The task is to find a crystal with a formation energy of -3.2117 eV/atom among 8 crystals that contain niobium. A result within 0.0900 eV/atom counts. We run WC in SIESTA 5.4.2, one candidate at a time. The mean atomic mass needs no new calculation. Here are the known values for all candidates.

```
candidate           mean atomic mass (u)
TaNbAg2O6 (R-3)                     58.6
ScNbO4 (P2/c)                       33.6
Ta5Nb3N8 (Amm2)                     81.0
ZrHf2NbN4 (I-4m2)                   74.6
NbRe3 (Cmmm)                       162.9
Sr2NbSnO6 (P4/mmm)                  48.3
NbPt (CsCl type)                   144.0
K2TaNbS6 (P4/mmm)                   54.4
```

Among crystals that contain niobium, a higher mean atomic mass mostly goes with a higher formation energy. This guides our choice.

The first candidate is Ta5Nb3N8. Its formation energy comes out at -1.4988 eV/atom. Since the value exceeds the target, the next candidate should have a lower mean atomic mass. This is ScNbO4, at 33.6 u, which yields -3.2241 eV/atom. This crystal is the one we were looking for.